The aim is a mean nearest-neighbour distance of 2.2606 Å for Si9Ge2C (P3m1), within 0.0010 Å, by changing the biaxial strain in the (0001) plane. Each setting was calculated with SevenNet-0, using SevenNet 0.13.0. Since the calculations can only be done at -0.8, 0, +0.8 and +1.6 %, the question really comes down to which of these settings gets closest.

At 0 %, the starting point, the result is 2.2683 Å. The current result is too high, and stretching a crystal usually moves its atoms apart. Putting those two together, the next setting to try was −0.8 %. It gave 2.2612 Å. Since this is within the tolerance, the search is finished, with two runs in total.